# A crystal with a given ionisation energy among single layers

Which of 10 single layers has an ionisation energy of 5.79 eV, within 0.05 eV? The ionisation energy is calculated one candidate at a time with HSE06@PBE in GPAW. All structures had first been relaxed using r2SCAN+D3(BJ). Earlier calculations provide the band gap for all candidates. They are listed here.

| candidate | band gap (eV) |
|---|---|
| Sb4Te5Se | 0.949 |
| SnSe2 | 1.460 |
| Hf2SnS6 | 1.968 |
| Cd2I3Cl | 3.131 |
| SiS2 | 2.792 |
| GaTeCl | 3.185 |
| BiSb3Se6 | 1.076 |
| Sb2S3 | 1.984 |
| HfPtS4 | 1.606 |
| ZrSn2S6 | 1.941 |

In earlier results for single layers, band gap and ionisation energy mostly rise together. We pick candidates with this in mind. The first candidate is Sb4Te5Se. Its ionisation energy comes out at 5.06 eV. This is too low. A crystal with a larger band gap is next: ZrSn2S6, with 1.941 eV. It gives 7.23 eV. Linear estimate: a band gap of about 1.283 eV. Nearest candidate left: SnSe2, with 1.460 eV. Result: 6.46 eV. From a straight line through the last two points, the target lies near a band gap of 1.041 eV. We take BiSb3Se6, at 1.076 eV, and get 5.78 eV. This crystal is the one that was looked for.